To find which of 11 crystals that contain cobalt has a mean nearest-neighbour distance of 2.3342 Å within 0.0200 Å, candidates are calculated singly with SevenNet-0 in SevenNet 0.13.0.

Below, each candidate is listed with its known mean atomic mass.

\begin{tabular}{lrr}
\hline
candidate & structure & mean atomic mass (u) \\
\hline
In6CoCu2Au3 & P2/m & 122.15 \\
Fe2Co3Ni2Pt7 & P4mm & 126.53 \\
K2CoNiO4 & P-3m1 & 32.48 \\
CoCuW8Si2 & P422 & 137.45 \\
Co3Ir5Mo8 & Fmm2 & 119.09 \\
KNa2CoF6 & Fm-3m & 25.80 \\
Co6PdIr3 & Pm & 103.67 \\
Li2CoNiO4 & P-3m1 & 24.44 \\
Mn2Co3Pt & Cmmm & 80.29 \\
CoSiGe & P4/nmm & 53.22 \\
MnCo & R-3m & 56.94 \\
\hline
\end{tabular}

Earlier results for crystals that contain cobalt show that those with a higher mean atomic mass mostly have a larger mean nearest-neighbour distance. This trend guided the choice of candidates.

The first candidate is Co3Ir5Mo8, with a mean nearest-neighbour distance of 2.6730 Å. The target lies below this value, so CoSiGe, at a lower mean atomic mass of 53.22 u, is calculated next: 2.3737 Å. A straight line through the last two results puts the target at a mean atomic mass of about 44.53 u. K2CoNiO4 comes nearest among those left, at 32.48 u, and gives 2.1901 Å. Over three runs, no crystal with the wanted mean atomic mass was found. The rule guiding the search, together with the results, puts this value between 32.48 u and 53.22 u. None of the untried candidates lies in that interval. CoSiGe came closest, at 2.3737 Å.